The question is which of 11 films that contain phosphorus has an electron affinity of 4.07 eV, within 0.07 eV. The electron affinity is calculated with PBE in CP2K, one candidate at a time. Before these calculations, the structures had been relaxed with a different method, r2SCAN.

Previous calculations have already provided the band gap of all candidates, as shown here:

| candidate | crystal structure | film | band gap (eV) |
|---|---|---|---|
| OsP2(010) | Pnnm | 11.8 Å | 0.5 |
| Al7As5P2(110) | – | 14 Å, P at the surface | 0.9 |
| Ag3PS4(100) | Pmn2_1 | 15.1 Å | 1.6 |
| Al3AsPN(11-20) | P3m1 | 5.5 Å | 0.7 |
| Sr3P4(010) | Fdd2 | 12.9 Å | 0.9 |
| LuPO4(110) | I4_1/amd | 9.6 Å | 4.7 |
| In2AsP(11-20) | R3m | 8.5 Å | 1.1 |
| Ga4SbAsP2(11-20) | R3m | 10.2 Å | 0.7 |
| AlP(10-10) | wurtzite | 10.0 Å | 2.0 |
| GaIn4P5(11-20) | R3m | 8.2 Å | 1.4 |
| Al2BAsP2(100) | Imm2 | 3.7 Å | 1.9 |

Among films that contain phosphorus, a larger band gap has mostly gone together with a smaller electron affinity in earlier results, and we can use that to pick candidates.

I started with OsP2(010), which gives 4.81 eV. That is too high, so the next candidate should have a larger band gap: Ag3PS4(100), with 1.6 eV. It gives 3.99 eV. The linear estimate through the last two runs is a band gap near 1.5 eV. The best match left is GaIn4P5(11-20), with 1.4 eV, giving 3.88 eV. So GaIn4P5(11-20) didn't follow the trend. Its result is further off, and the band gap is evidently not all that counts. We are below the target, so I chose In2AsP(11-20), which has a smaller band gap (1.1 eV). The calculation gives 4.03 eV. So this crystal is the one, found after four runs.